### Screening of crystals of space group Cm that contain phosphorus for a target band gap

Calculations with PBE0@PBE in GPAW are made, candidate by candidate, to find which of 8 crystals of space group Cm that contain phosphorus reaches a band gap of 2.09 eV within 0.03 eV. Before these calculations, the structures were relaxed with PBE. Each candidate is listed below with its known mean atomic mass.

| candidate | mean atomic mass (u) |
|---|---|
| Ga2B3P2N3 | 27.58 |
| Al2GaP3 | 36.10 |
| Al2Ga2AsP2N | 43.04 |
| Al2Ga2InAs4P | 63.89 |
| Al2AsP | 39.96 |
| Al2Ga3BP6 | 38.32 |
| Ga3SbAsP | 72.80 |
| Al3Ga2As2P3 | 46.32 |

The choice is guided by earlier results for crystals of space group Cm that contain phosphorus, in which a higher mean atomic mass mostly came with a smaller band gap. A value of 1.42 eV is calculated for the first candidate, Ga3SbAsP. As the last value lies below the target, Al3Ga2As2P3, with a lower mean atomic mass of 46.32 u, follows. It yields 2.74 eV. By linear estimate, the target corresponds to a mean atomic mass of about 59.36 u. The next candidate is therefore Al2Ga2InAs4P, whose mean atomic mass is 63.89 u. It gives 2.09 eV. With 2.09 eV, Al2Ga2InAs4P meets the target of 2.09 eV after three runs.